## Finding the strain along [111] under uniaxial stress that gives MgCr2O4 (spinel) a chosen mean nearest-neighbour distance

At which strain along [111] under uniaxial stress does the mean nearest-neighbour distance of MgCr2O4 (spinel) come to 1.9834 Å, within 0.0005 Å? I used rigid-ion Morse calculations in LAMMPS to find out. Calculations are possible at -2.4, -1.6, -0.8 and 0 % only, and at no other setting.

A first calculation at 0 % gives 1.9870 Å. The current value is too high. From physics, stretching a crystal usually moves its atoms apart. The next setting is therefore -0.8 %, and there the value is 1.9836 Å. The result meets the target of 1.9834 Å within the tolerance, so the search ends after two runs.